Finding the share of In replaced by Y that gives In2O3 (R-3c) the wanted density

We look for the share of In replaced by Y at which In2O3 (R-3c) has a density of 6.93 g/cm³, within 0.10 g/cm³, and run HSEsol calculations in the unnamed plane-wave code to find it. Only 0, 25, 50, 75 and 100 % are available as settings for the runs.

Our first run uses 0 % and returns 7.45 g/cm³. Our first run sits at an extreme setting, and its value comes out too high. Only settings on one side remain, so we try 25 % next, which gives 6.86 g/cm³. With this result inside the tolerance, the search is complete.